### Selecting from crystals of three elements by minimum direct gap

Which of 9 crystals of three elements has a minimum direct gap of 1.74 eV, within 0.10 eV? We compute the minimum direct gap one candidate at a time with WC in GPAW. Prior to these runs, each structure was relaxed with r2SCAN.

The known mean atomic mass of each candidate:

| candidate | structure | mean atomic mass (u) |
|---|---|---|
| Pb3TeSe2 | P2/m | 151.19 |
| TiZnO3 | R-3 | 32.25 |
| Ga5InN6 | P3m1 | 45.62 |
| Al4CO4 | Cmc2_1 | 20.44 |
| Ti2N2O | Cc | 27.95 |
| MgHfO3 | P4mm | 50.16 |
| WTeO6 | P6/mmm | 50.93 |
| ScAgS2 | P3m1 | 54.24 |
| Lu2H2C | I-4m2 | 72.79 |

Among crystals of three elements, a higher mean atomic mass has mostly gone with a smaller minimum direct gap in earlier results. The choice follows this.

1. For Al4CO4, the first candidate, the result is 3.97 eV.
2. Too high. Next is ScAgS2, with the higher mean atomic mass of 54.24 u, giving 1.78 eV.

The target, 1.74 eV, is met within tolerance, so the search ends with this crystal after two runs.